The aim of this numerical experiment is to find the biaxial strain in the (0001) plane at which the density of GaAlP2 (R3m) reaches 3.43 g/cm³, within 0.01 g/cm³, using PBEsol calculations in VASP 6.6.1. Runs are available at -3.6, -2.4, -1.2 and 0 % and at no other setting.

A first calculation at 0 % gives a value of 3.25 g/cm³. As the current result is too low and stretching a crystal usually lowers its density, the search continues on the side this indicates, with -1.2 %. That run gives 3.31 g/cm³.

A linear estimate based on the two latest runs puts the target near -3.6 %. Running at -3.6 %, the nearest available setting, we obtain 3.43 g/cm³. With this value inside the tolerance, the search is complete after three runs.